Matching a required band gap within a set of films that contain bismuth

This entry documents a search among 13 films that contain bismuth for a band gap of 0.7 eV (tolerance 0.1 eV), evaluating candidates individually with PBEsol in GPAW.

For reference, the mean nearest-neighbour distances of the candidates, taken from earlier calculations, are as follows.

| candidate | crystal structure | film | mean nearest-neighbour distance (Å) |
|---|---|---|---|
| TaBiTe4(100) | Pmn2_1 | 5.8 Å | 2.737 |
| ZnBi(001) | Pbca | 4.1 Å | 2.595 |
| Sr4BiSb(100) | I4mm | 10.0 Å | 3.321 |
| MgBi(11-20) | WC type | 5.5 Å | 3.012 |
| CsBiF6(11-20) | R-3 | 4.0 Å | 2.132 |
| SrCaBi4(001) | – | 9 Å, Sr at the surface | 3.134 |
| CuBiS2(010) | Pnma | 9.7 Å | 2.316 |
| BiSb3(0001) | – | 15 Å, Bi at the surface | 2.941 |
| Al2BiAs(11-20) | R3m | 4.2 Å | 2.491 |
| InAu2Bi(11-20) | P-6m2 | 8.8 Å | 2.816 |
| TlBiTeSe(11-20) | R3m | 4.4 Å | 2.817 |
| Y2PdPtBi2(11-20) | R3m | 7.0 Å | 2.799 |
| B3BiSbAs(11-20) | P3m1 | 7.3 Å | 2.145 |

For films that contain bismuth, earlier results indicate that mean nearest-neighbour distance and band gap mostly move in opposite directions. Candidates with a larger mean nearest-neighbour distance are therefore expected to have a smaller band gap. Calculated first, Y2PdPtBi2(11-20) has a band gap of 0.0 eV. Too low, so the search moves to a smaller mean nearest-neighbour distance. Al2BiAs(11-20), with 2.491 Å, gives 1.5 eV. The straight line through the two most recent results reaches the target at a mean nearest-neighbour distance of about 2.655 Å. ZnBi(001), whose mean nearest-neighbour distance of 2.595 Å is nearest, yields 0.6 eV. With this result the target of 0.7 eV is met within the tolerance, and this crystal is therefore the answer.